**Setting the film height of ZrS2 (single layer) by biaxial strain in its plane**

This search uses PBE in VASP 6.6.1 to find out at which biaxial strain in its plane the film height of ZrS2 (single layer) comes to 2.863 Å, within 0.007 Å. Runs can be done only at -2, -1, 0, +1 and +2 %, and at no other settings.

First up is 0 %, giving 2.899 Å. Since the result is above the target and one run cannot show the way, the next run is at +1 %. It comes out at 2.864 Å. This is close enough to 2.863 Å, and the search ends.